**A target minimum optical phonon frequency among crystals of space group P-4m2**

We searched 15 crystals of space group P-4m2 for a minimum optical phonon frequency of 226 cm⁻¹ (tolerance 8 cm⁻¹), calculating one candidate after another with r2SCAN in VASP. Earlier calculations give the volume per atom of each candidate:

| candidate | volume per atom (Å³) |
|---|---|
| Al2CO | 11.07 |
| Al4AsP3 | 21.05 |
| Ga2PN | 15.48 |
| InCuSe2 | 24.59 |
| Si2GeC | 15.15 |
| HfSiC2 | 13.05 |
| AlGaIn2As4 | 25.51 |
| AlGaIn2N4 | 13.10 |
| AlInSbAs | 28.78 |
| In4AsP3 | 26.40 |
| AlInSbN | 20.42 |
| AlGaIn2P4 | 22.89 |
| Hg2SeS | 27.89 |
| ZrTiPd2Sn2 | 20.58 |
| ScIn5N6 | 15.46 |

Going by earlier results for crystals of space group P-4m2, candidates with a larger volume per atom should mostly have a lower minimum optical phonon frequency, so the choice is made on that basis.

The search starts with ScIn5N6, giving 67 cm⁻¹. Too low. A smaller volume per atom should help, so Al2CO (11.07 Å³) comes next, giving 310 cm⁻¹. The last two results, taken on a straight line, point to a volume per atom near 12.59 Å³. Next is HfSiC2, closest at 13.05 Å³. It gives 227 cm⁻¹. So this is the one, and the search is complete after three runs.